Selecting one of the films with (0001) faces by its band gap

Which of 11 films with (0001) faces has a band gap of 1.491 eV, within 0.100 eV? We calculate the band gap with WC in SIESTA 5.4.2, one candidate at a time. Here is the mean nearest-neighbour distance for each candidate, taken from earlier calculations.

| candidate | crystal structure | film | mean nearest-neighbour distance (Å) |
|---|---|---|---|
| GeO2(0001) | P3_121 | 7.5 Å | 1.781 |
| In2O3(0001) | R-3c | 9.7 Å | 2.104 |
| Mg3Cd(0001) | – | 10 Å, Cd at the surface | 3.097 |
| Ga2Se3(0001) | R-3c | 8.8 Å | 2.580 |
| LaY2(0001) | – | 9 Å, Y at the surface | 3.488 |
| Ag3Sn(0001) | P6_3/mmc | 7.1 Å | 2.957 |
| Y3AlO6(0001) | – | 10 Å, Al at the surface | 2.050 |
| Ti2O3(0001) | R-3c | 6.9 Å | 1.914 |
| Si3N4(0001) | P6_3/m | 5.9 Å | 1.676 |
| Rh2O3(0001) | R-3c | 7.0 Å | 1.970 |
| Fe3Ni2(0001) | R-3m | 8.1 Å | 2.322 |

We use a trend from earlier results. In films with (0001) faces, the band gap is mostly smaller when the mean nearest-neighbour distance is larger.

1. For LaY2(0001), the first candidate, the band gap is 0.000 eV.
2. This is too low. So the next crystal should have a smaller mean nearest-neighbour distance. We take Mg3Cd(0001), with mean nearest-neighbour distance 3.097 Å. It gives 0.000 eV.
3. Too low. We move to a smaller mean nearest-neighbour distance and pick Ga2Se3(0001), whose mean nearest-neighbour distance is 2.580 Å. This gives 0.493 eV.
4. Below the target. Next candidate: In2O3(0001), with a smaller mean nearest-neighbour distance of 2.104 Å. Result: 1.450 eV.

The result is within the tolerance of the target. We have found the crystal.